The task is to find the share of Ti replaced by Zr that brings the density of HfTi3NbN5 (Imm2) to 7.97 g/cm³ within 0.04 g/cm³. I use PBEsol in SIESTA 5.4.2 for each run. Only the following settings can be computed: 0, 33.3, 66.7 and 100 %.

I start at 33.3 %, which gives 8.28 g/cm³. The value is above the target. To learn which direction lowers it, I run a second point at 66.7 % and get 8.59 g/cm³. Since the last step went the wrong way, I reverse and calculate at 0 %. The result is 7.98 g/cm³. The result lies within the tolerance, and I end the search.